Using PET-OMat-S in UPET 0.3.1, we look for the share of Se replaced by S at which GaAgHg2Se4 (I-42m) reaches a bulk modulus of 45.1 GPa, allowing 0.4 GPa either way. Only a fixed set of settings is available for runs, namely 0, 25, 50, 75 and 100 %.

We start at 100 % and get 53.7 GPa. The first run already used the setting at one end of the range, and the result came out too high. That leaves only the settings on one side, so the next run uses 50 %, which gives 48.8 GPa.

Right direction, but still short of the target. We continue to 25 % and get 46.4 GPa. The last two runs, joined by a straight line, point to about 11 %. So we take 0 %, the closest available setting, which gives 44.9 GPa. The target of 45.1 GPa is met within the tolerance, and the search ends here.